Which biaxial strain in the (0001) plane gives WMoTe4 (P-6m2) a minimum direct gap of 0.64 eV, to within 0.02 eV? We find out by calculating with PBEsol in FLEUR. We take the crystal structures as relaxed beforehand with rev-vdW-DF2, and compute everything here on top of them. We can only run calculations at 0, +1.5, +3 and +4.5 %, so those are the settings we have to work with.

Our first try is at 0 %, and it comes out at 0.93 eV. Starting at an end of the range, we get a value that is too high. That leaves one direction to search in. +1.5 % comes next and gives 0.81 eV. A straight line through our last two results says about +3.6 %. We pick +3 %, the setting nearest to it, and get 0.71 eV. If we draw a straight line through the last two points, it reaches the target near +4.0 %. We run the closest available setting, +4.5 %, and get 0.63 eV. That falls inside the tolerance around the target, and we are done after four runs.